We have been working through 12 crystals that contain zinc to find one with a band gap of 1.223 eV, within 0.080 eV, by calculating the band gap of each candidate in turn with PBE+SOC in GPAW 26.7.0. Structural relaxation had already been carried out with PBEsol before these values were calculated. The table below gives the mean atomic mass of each candidate, which was known before the search began.

| candidate | mean atomic mass (u) |
|---|---|
| ZnSiSb2 (P4/mmm) | 84.2 |
| Zn3Te2Se (P-3m1) | 88.4 |
| ZnO (wurtzite) | 40.7 |
| TiZnCdSe4 (I-4) | 77.4 |
| ZnTe (wurtzite) | 96.5 |
| MgZn2SeS2 (Imm2) | 49.7 |
| Zn3Te2Se (P3m1) | 88.4 |
| ZnSnSe2 (R-3m) | 85.5 |
| CdZnS2 (P3m1) | 60.5 |
| ZnSe (wurtzite) | 72.2 |
| ZnS (wurtzite) | 48.7 |
| CaZn2SeS2 (Imm2) | 52.3 |

Within crystals that contain zinc, earlier results show the mean atomic mass and the band gap moving in opposite directions for the most part, with a higher mean atomic mass mostly meaning a smaller band gap, and this informed the order of the search.

A first calculation, for Zn3Te2Se (P-3m1), yielded a band gap of 0.000 eV. Since the value lay below the target, the next candidate was CdZnS2, which has a lower mean atomic mass of 60.5 u, and its calculation returned 1.415 eV. Since the value lay above the target, the next candidate was TiZnCdSe4, which has a higher mean atomic mass of 77.4 u, and its calculation returned 0.784 eV. Drawing a straight line through the two most recent results points to a mean atomic mass of roughly 65.6 u. Among the candidates left, ZnSe lies closest, at 72.2 u, and its calculation returned 1.262 eV. With this result the sought crystal had been found, and no further candidates were examined.